**The pressure at which WSnO5 (Pmm2) reaches a target lattice parameter a**

Using PBEsol in SIESTA 5.4.2, we determine the pressure at which WSnO5 (Pmm2) attains a lattice parameter a of 3.776 Å, to within 0.002 Å. We compute this quantity only at 0, 4, 8 and 12 GPa.

A first calculation at 0 GPa gives 3.822 Å. The value so far is too high. Since pressure usually shortens the lattice parameters, the next run uses 4 GPa, which gives 3.804 Å. Drawing a straight line through the two latest results places the target at about 10.2 GPa. At the nearest setting, 12 GPa, we find 3.777 Å. This result lies within the tolerance, and the search ends.